## The work function of ReWS4 (single layer) as a function of the biaxial strain in its plane

This part of the report searches for the biaxial strain in its plane that gives ReWS4 (single layer) a work function of 4.228 eV, within 0.005 eV, based on calculations with PBE in VASP. Only the settings 0, +0.5, +1 and +2 % were available for the runs.

Starting at +0.5 %, the calculation returns 4.315 eV. Because the value is too high and the direction is not yet known, the next run was made at +1 %, and it gives 4.295 eV. Since the last change moved the value the right way but not far enough, I went further to +2 %, where the result is 4.228 eV. This is close enough to the target of 4.228 eV, so the search ended after three runs.